Crystals of space group Pnma screened for a given mean nearest-neighbour distance

This search went through 11 crystals of space group Pnma to find one with a mean nearest-neighbour distance of 2.07 Å, within 0.02 Å, with the mean nearest-neighbour distance obtained for each candidate in turn from PET-OMat-S calculations in UPET. The known mean atomic mass of each candidate is given below.

```json
[
  {"candidate": "TiPtSi", "mean atomic mass (u)": 90.3},
  {"candidate": "NaLiTe", "mean atomic mass (u)": 52.5},
  {"candidate": "Ba2WO5", "mean atomic mass (u)": 67.3},
  {"candidate": "NiS2", "mean atomic mass (u)": 40.9},
  {"candidate": "YVO3", "mean atomic mass (u)": 37.6},
  {"candidate": "Ti2O3", "mean atomic mass (u)": 28.7},
  {"candidate": "Mg3AsN", "mean atomic mass (u)": 32.4},
  {"candidate": "LiMnAsO4", "mean atomic mass (u)": 28.7},
  {"candidate": "ZrSi", "mean atomic mass (u)": 59.7},
  {"candidate": "HfPbS3", "mean atomic mass (u)": 96.4},
  {"candidate": "YScO3", "mean atomic mass (u)": 36.4}
]
```

Previous results for crystals of space group Pnma pointed to a larger mean nearest-neighbour distance in those with a higher mean atomic mass, and this served as the guide for the search. The calculation for the first candidate, TiPtSi, gave 2.48 Å. That was too high, so a crystal with a lower mean atomic mass came next: ZrSi, whose mean atomic mass was 59.7 u. It gave 2.60 Å. ZrSi did not follow the rule of thumb, and its result ended further from the target. The mean atomic mass therefore did not fully decide the outcome, and we carried on. Since the value was too high, the next candidate had a lower mean atomic mass. This was Ti2O3, with a mean atomic mass of 28.7 u, and it gave 2.06 Å. That result matched 2.07 Å within the tolerance, so the search stopped after three runs.